Among 11 crystals of three elements, a maximum lasting d-shell moment of 0.071 μB, within 0.007 μB, is sought. Each candidate is calculated in turn with PBEsol+DMFT in w2dynamics. The crystal structures had been relaxed with r2SCAN before these calculations. DMFT describes the paramagnet at 600 K.

Earlier calculations give the maximum instantaneous d-shell moment for each candidate, as follows.

```
candidate	structure	max. instantaneous moment of a d shell (μB)
NiPtSi2	Pmn2_1	0.98
CoSiGe	half-Heusler	1.30
NbSiC2	R3m	1.63
Ta2Al3Rh	P6_3/mmc	1.16
TiAl2W5	P-4m2	1.60
AlCuMo	Imma	1.79
VMoN	Imma	1.80
AlGa2Co2	P-3m1	1.36
CoPtF6	R-3	2.92
TiCo2Si2	I4/mmm	1.63
PdPtTe4	P-3m1	0.82
```

The choice is guided by earlier results for crystals of three elements: a larger maximum instantaneous d-shell moment usually comes with a larger maximum lasting d-shell moment. Starting with AlCuMo gives a maximum lasting d-shell moment of 0.101 μB. This is too high, so the next candidate has a smaller maximum instantaneous d-shell moment: NbSiC2, with 1.63 μB. It gives 0.066 μB. That is close enough to the target, and this crystal is the one looked for.